This search finds the biaxial strain in the (001) plane that gives CsCdF3 (cubic perovskite) a mean nearest-neighbour distance of 2.413 Å, within 0.003 Å. Each run is a PBEsol calculation in VASP. Calculations are available only at -2.4, -1.6, -0.8 and 0 %.

Starting at -1.6 %, the value is 2.394 Å. So far the result is too low. Because stretching a crystal usually moves its atoms apart, the search moves to -0.8 %. The result there is 2.407 Å.

The direction was right, the step too small. At 0 %, further along, the value is 2.421 Å. No available setting reaches 2.413 Å within tolerance. The target lies between the results for -0.8 % and 0 %, and -0.8 % is the closer, at 2.407 Å. A linear estimate places the target at about -0.46 %.

The runs, in the order performed, are as follows.

```
strain (%)	mean nearest-neighbour distance (Å)
-1.6	2.394
-0.8	2.407
0	2.421
```